### A search among crystals that contain fluorine for a crystal with a given band gap

Among 12 crystals that contain fluorine, we seek one whose band gap equals 6.007 eV within 0.200 eV. The band gap is computed with PBEsol+D3(BJ) in GPAW, for a single candidate per run. We took the crystal structures from an earlier relaxation with PBE. We already know the mean atomic mass of all candidates, as listed here.

| candidate | mean atomic mass (u) |
|---|---|
| KAuF4 (I4/mcm) | 52.01 |
| CdSnF6 (R-3) | 43.14 |
| Cs2Pb2Cl5F (Amm2) | 87.65 |
| KInF4 (I4/mcm) | 38.32 |
| Ga4As3F3 (C2) | 56.07 |
| Cs2HF (R-3m) | 71.46 |
| KBe2BO3F2 (R32) | 17.10 |
| BaCuSbF (P4/nmm) | 85.41 |
| Ba3CaMg2B3O9F3 (R3) | 34.96 |
| Sr3CaF8 (Pm-3m) | 37.91 |
| CdF2 (fluorite) | 50.14 |
| Ga4N3F3 (C2) | 37.79 |

Earlier results for crystals that contain fluorine show that those with a higher mean atomic mass mostly have a smaller band gap. This guides the choice of the next candidate.

For Ga4N3F3, the first candidate, the band gap is 1.061 eV.

The value falls short of the target. A candidate with a lower mean atomic mass is KBe2BO3F2 (17.10 u), and its result is 5.955 eV.

The search is complete: this is the crystal we were after, found after two runs.